The question is at which biaxial strain in the (010) plane the volume per atom of ScInCu2O4 (C2/m) reaches 13.14 Å³, within 0.03 Å³. Calculations with PBEsol in GPAW 26.7.0 answer it. No settings other than -4.5, -3, -1.5 and 0 % were accessible to the calculations.

The first run, at -3 %, gives 12.77 Å³.

It is known that stretching a crystal usually gives it more volume. As the current value is too low, the next run uses -1.5 % and gives 12.96 Å³.

By a linear estimate from the last two runs, the target lies at about -0.1 %. The nearest setting, 0 %, yields 13.16 Å³.

The search thus ends after three runs, the target of 13.14 Å³ being met within the tolerance.